Finding the share of C replaced by Si that gives C (diamond) a target volume per atom

Which share of C replaced by Si brings the volume per atom of C (diamond) to 5.61 Å³, within 0.70 Å³? Calculations with MACE-MPA-0 in MACE can answer this. It should be said that the calculations are restricted to 0, 25, 50, 87.5 and 100 %.

At 100 %, the calculation gives 20.43 Å³.

With the first run at the end of the available range giving a value that is too high, all remaining settings lie on one side of it. Of these, 50 % is tried next and gives 10.55 Å³.

Drawing a straight line through the two most recent points puts the target near 25 %, so the next run is at 25 %, the closest setting available, and it yields 8.15 Å³.

Still short of the target, though moving the right way. A run further along, at 0 %, gave 5.72 Å³.

This agrees with 5.61 Å³ within the tolerance, so no further runs are needed.